Search for the pressure at which HgCdSe2 (P3m1) reaches a set density

I want to find the pressure at which HgCdSe2 (P3m1) has a density of 6.99 g/cm³, within 0.02 g/cm³. For this, I run MS2 calculations in VASP. I can run the calculations only at the following settings: 0, 1, 2, 3 and 4 GPa.

I start at 0 GPa. The result is 6.74 g/cm³. So far the value is too low. It is known that pressure raises the density. I therefore choose 2 GPa as the next setting and obtain 6.99 g/cm³. With this the target is met, and I close the search after two runs.